# AlGaCu2O4 (P-3m1): finding the strain along [0001] under uniaxial stress that gives the wanted band gap

This report tracks a search: we vary the strain along [0001] under uniaxial stress for AlGaCu2O4 (P-3m1) until its band gap reaches 1.196 eV within 0.010 eV, calculating with revPBE+D3(BJ) in CP2K 2026.2. We relax the crystal structures with PBEsol before these calculations. We restrict the search to -1, 0, +1 and +2 %, since the setup allows runs at these settings only.

Our first run uses 0 % and returns 1.271 eV. Too high so far. To learn which way to go, we add a run at -1 %, which gives 1.347 eV. By a linear estimate, the target lies at about +1.0 %. The run at +1 %, the nearest available setting, gives 1.195 eV. That meets the tolerance, and the search for 1.196 eV ends here.